**Finding the share of C replaced by N that gives HfC (rock salt) a set Grüneisen parameter**

At which share of C replaced by N does HfC (rock salt) reach a Grüneisen parameter of 1.76, within 0.01? PBEsol calculations in Quantum ESPRESSO answer this. Runs can be made at 0, 25, 50, 75 and 100 % only.

The run at 100 % comes out at 1.84.

Since the first run, at an end setting, already gave a value that is too high, only one side is left. Next: 50 %, giving 1.71.

The last two runs, joined by a straight line, point to about 69 %. At 75 %, the closest available, the result is 1.77.

This matches 1.76 within the tolerance. The search ends after three runs.